Biaxial strain in the (001) plane as a control on the volume per atom of GaAlN2 (Cm)

We want the volume per atom of GaAlN2 (Cm) at 11.020 Å³, within 0.030 Å³. Calculations with SevenNet-l3i5 in SevenNet tell us which biaxial strain in the (001) plane achieves this. We restrict the search to -1.2, 0, +1.2 and +2.4 %, since these are the only settings at which a run is possible.

We start with 0 % and obtain 11.172 Å³. The last value is too high, and stretching a crystal usually gives it more volume. So we step to -1.2 %, where the calculation returns 11.002 Å³. We are now within the tolerance, so no further run is needed. The search takes two runs in total.